This page records a search among 16 crystals that contain caesium for a band gap of 4.221 eV (tolerance 0.200 eV). Each candidate was calculated individually with PBE+D3 as implemented in CP2K 2026.2. Values of the formation energy from earlier calculations are available for all candidates and are shown in the table.

| candidate | structure | formation energy (eV/atom) |
|---|---|---|
| Cs2BaPbBr6 | P4/mmm | -1.9236 |
| CsRbH2 | R-3m | -0.1834 |
| Cs2GeSnBrCl5 | Pmmm | -1.5480 |
| Cs2GeSnCl6 | P4/mmm | -1.5663 |
| Cs3HI2 | P4/mmm | -1.1862 |
| CsPbCl3 | cubic perovskite | -1.7239 |
| CsRbBr2 | R-3m | -2.0500 |
| Cs2IBr | P4/mmm | -1.9757 |
| CsRbCl2 | R-3m | -2.1531 |
| Cs4SnPI3 | P-6m2 | -1.1319 |
| CsRbCaZnBr6 | F-43m | -1.8772 |
| Cs2GeSnBr4Cl2 | Pmmm | -1.4744 |
| CsGeI3 | cubic perovskite | -1.1574 |
| CsSnI3 | cubic perovskite | -1.2760 |
| CsCl | zinc blende | -2.0313 |
| Cs2GeSnBr6 | P4/mmm | -1.4436 |

In earlier results for crystals that contain caesium, crystals with a higher formation energy have mostly shown a smaller band gap. This observation is used to choose among the candidates.

A first calculation on Cs4SnPI3 yields 0.000 eV.

The value lies below the target. CsRbCl2, whose formation energy is lower at -2.1531 eV/atom, is therefore calculated next and gives 4.713 eV.

Linear estimate from the last two points: target at a formation energy of about -2.0465 eV/atom. Closest remaining candidate: CsRbBr2, at -2.0500 eV/atom. Result: 4.100 eV.

This crystal meets the target within the tolerance and is the one sought.